## A search through crystals that contain tellurium for a given minimum direct gap

The task is to pick out, among 11 crystals that contain tellurium, one with a minimum direct gap of 1.63 eV, within 0.09 eV. Each candidate is calculated in turn with PBE0 in VASP. The structures themselves were not optimized in this step but had already been relaxed with PBEsol. For every candidate, the mean atomic mass is known in advance and given in the following table.

| candidate | mean atomic mass (u) |
|---|---|
| Zn3HgTe2SeS (P3m1) | 95 |
| Mg2Zn2TeSe3 (R3m) | 68 |
| Mg2Hg2TeSe3 (R3m) | 102 |
| Cd4Te3S (Pmm2) | 108 |
| Hg5Te3Se2 (I-4m2) | 154 |
| ZnTe (P6_3mc) | 96 |
| MgZnCd2Te4 (P3m1) | 103 |
| Hg6TeS5 (P31m) | 124 |
| K4TeO5 (P-1) | 36 |
| ZnTe (zinc blende) | 96 |
| Bi3SbTe3Se3 (Cm) | 137 |

In earlier calculations on crystals that contain tellurium, a higher mean atomic mass has mostly been accompanied by a smaller minimum direct gap, which gives the search a sensible direction.

First in line is Hg6TeS5, with a calculated minimum direct gap of 0.82 eV. That is too low, so the next candidate should have a lower mean atomic mass: MgZnCd2Te4, with 103 u. It gives 2.54 eV. On a linear estimate from the last two results, the target lies at a mean atomic mass near 114 u. Cd4Te3S, with 108 u, is the closest of the remaining crystals and gives 2.07 eV. After three runs, the search ends without a match. Judging by the results gathered so far and the rule that steered the search, the crystal we are looking for should have its mean atomic mass somewhere between 108 u and 124 u, yet none of the candidates still untried falls in that window. The nearest result came from Cd4Te3S, at 2.07 eV.